### InCuTe2 (I-42d): setting the elastic constant C12 by pressure

The question is which pressure brings the elastic constant C12 of InCuTe2 (I-42d) to 53.94 GPa, within 1.00 GPa. Calculations with PBEsol in VASP 6.6.1 answer it. Runs are possible only at 0, 1.5, 3 and 6 GPa.

The first run, at 0 GPa, gives 42.68 GPa.

The first setting lay at the edge of the range. The resulting value was too low. The search could only continue in one direction. It continued with 1.5 GPa. The value there is 50.41 GPa.

The direction was right, the step too short. So the search continues to 6 GPa. The result is 71.70 GPa.

Results at 1.5 GPa and 6 GPa enclose the target. The search moves to 3 GPa, which gives 57.64 GPa.

The results for 1.5 GPa and 3 GPa straddle 53.94 GPa. These settings are neighbours. Neither result is close enough. 1.5 GPa gives the nearest value, 50.41 GPa. A straight line between the two results meets the target near 2.2 GPa.